At which share of Al replaced by In does the bulk modulus of GaAlN2 (P3m1) come to 190.9 GPa, give or take 2.0 GPa? We answer this with r2SCAN runs in the unnamed code. The available settings are limited to 0, 33.3, 66.7 and 100 %, and the answer must be sought among these.

The first run, at 0 %, gives 204.5 GPa.

Since the first run already used an extreme setting and its value was too high, the search can only move one way. 66.7 % is next and gives 176.0 GPa.

Going by a linear estimate, about 32 %. The nearest setting is 33.3 %, giving 190.9 GPa.

This falls within the tolerance of the target, and the search ends after three runs.